Task: find the strain along [001] under uniaxial stress at which Al2CoAg (P4/mmm) has a minimum optical phonon frequency of 89.0 cm⁻¹ ± 0.4 cm⁻¹, using r2SCAN in the unnamed code. The available settings are -1, 0, +1 and +2 %, and no others.

Starting point: 0 %, giving 91.9 cm⁻¹. That is too high, and one run does not show which way to go, so a second run follows at +2 %: 85.9 cm⁻¹. The linear estimate from the last two runs is about +1.0 %, so the next run is at +1 %, the closest available setting: 88.7 cm⁻¹. The result is close enough to 89.0 cm⁻¹, and the search ends here.